**Progress report: searching crystals that contain scandium for a chosen density**

Which of the 11 crystals that contain scandium reaches a density of 3.9 g/cm³, within 0.1 g/cm³? We answer this by calculating candidates one at a time with r2SCAN in the unnamed plane-wave code.

To guide the choice, the table gives the mean atomic mass of every candidate, which we already have.

| candidate | structure | mean atomic mass (u) |
|---|---|---|
| Sc2FeGe2Sn4 | I4/mmm | 85.1 |
| ScNbO4 | Cmmm | 33.6 |
| Sc2AlIn2N5 | R3m | 41.7 |
| ScVPb2O6 | Amm2 | 60.6 |
| Sc2O3 | C2/m | 27.6 |
| Sc4AlGa2InN8 | P2/m | 35.8 |
| ScAl2InO6 | P-3m1 | 31.0 |
| YScTa2O8 | C2 | 52.0 |
| YScN2 | Pmmn | 40.5 |
| Sc2AlGa3As6 | P31m | 64.6 |
| ScAlInN3 | P3m1 | 38.1 |

Earlier results for crystals that contain scandium show that those with a higher mean atomic mass mostly have a higher density. We use this to guide the choice of candidates. A first run for YScTa2O8 yields 7.4 g/cm³. Too high. We therefore moved to a lower mean atomic mass and took Sc2O3, with 27.6 u. It yields 3.8 g/cm³. This crystal meets the target within the tolerance, so no further candidates were needed after two runs.